This section searches for the pressure at which Y4Sb2Te3 (P-43m) has a lattice parameter a of 6.724 Å, within 0.020 Å. The runs use r2SCAN in VASP. The data set covers 0, 2, 4 and 8 GPa and no intermediate settings.

The search opens with a run at 0 GPa, which gives 7.180 Å.

It is known that pressure usually shortens the lattice parameters. With the current value too high, the next setting is 4 GPa, and it gives 6.891 Å.

A straight line through the last two runs reaches the target at about 6.3 GPa. The nearest available setting is 8 GPa, which gives 6.731 Å.

That result is close enough to 6.724 Å, and the search stops after three runs.

Below is a record of each run described so far, listed in the order in which it was carried out.

| pressure (GPa) | a (Å) |
|---|---|
| 0 | 7.180 |
| 4 | 6.891 |
| 8 | 6.731 |